# Finding the share of Al replaced by Ga that gives AlN (wurtzite) a chosen density

The question is which share of Al replaced by Ga brings the density of AlN (wurtzite) to 6.1 g/cm³ within 0.1 g/cm³. It is answered by runs with r2SCAN in the unnamed plane-wave code. The available settings are limited to 0, 25, 50, 87.5 and 100 %.

A first calculation at 25 % yields 4.0 g/cm³. The value is too low. A single run gives no direction, so the next try is at 87.5 %. The result is 5.8 g/cm³. A straight line through the last two runs reaches the target near 98 %. The nearest available setting is 100 %, which gives 6.1 g/cm³. At 100 %, the value of 6.1 g/cm³ meets the target of 6.1 g/cm³.